The question was at which biaxial strain in the (100) plane the minimum direct gap of Hf2SiSnO8 (I-4m2) would come to 3.483 eV, with a tolerance of 0.030 eV. Calculations with PBE in VASP were used to answer it. Calculations were possible only at -2, -1, 0, +1 and +2 %, so the search was restricted to these settings.

The search began with a run at +1 % and a result of 3.227 eV. Because the value was too low and one run could not tell the direction, the next run was placed at −1 %. It gave 3.475 eV. With this result inside the tolerance, the search was complete after two runs.